We seek the biaxial strain in the (001) plane at which NiPS3 (C2/m) has a volume per atom of 19.055 Å³, to within 0.030 Å³, and determine it with rVV10 calculations in VASP 6.6.1. For this question the available settings are -0.75, 0, +0.75 and +1.5 %, and the answer must be drawn from among them.

A first calculation at 0 % yields 18.861 Å³. The value so far is too low. Since stretching a crystal usually gives it more volume, the next setting lies on the side that corrects this, and it is +1.5 %. It gives 19.292 Å³. The last two runs, joined by a straight line, point to roughly +0.68 %. At +0.75 %, the nearest available setting, the result is 19.074 Å³. The target of 19.055 Å³ is thus met within the tolerance, and the search ends.

All runs discussed so far are collected in the following table, in the order in which they were carried out.

| strain (%) | volume per atom (Å³) |
|---|---|
| 0 | 18.861 |
| 1.5 | 19.292 |
| 0.75 | 19.074 |